## The biaxial strain in the (001) plane at which GaInAs2 (P-4m2) attains a chosen minimum direct gap

The aim here is to find the biaxial strain in the (001) plane at which GaInAs2 (P-4m2) has a minimum direct gap of 0.310 eV to within 0.004 eV. We address this with r2SCAN in VASP. Runs are available at -1, -0.5, 0, +0.5 and +1 % and at no other settings.

Beginning at 0 %, we find 0.290 eV. The result is below the target, but from one run the direction to take is unclear. A run at +1 % gives 0.244 eV.

A straight line through the last two runs reaches the target at about -0.43 %. The nearest available setting is -0.5 %, which gives 0.308 eV. This meets the target of 0.310 eV within the tolerance, which concludes the search.

For reference, every run discussed so far is collected below in the order it was made.

| strain (%) | minimum direct gap (eV) |
|---|---|
| 0 | 0.290 |
| 1 | 0.244 |
| -0.5 | 0.308 |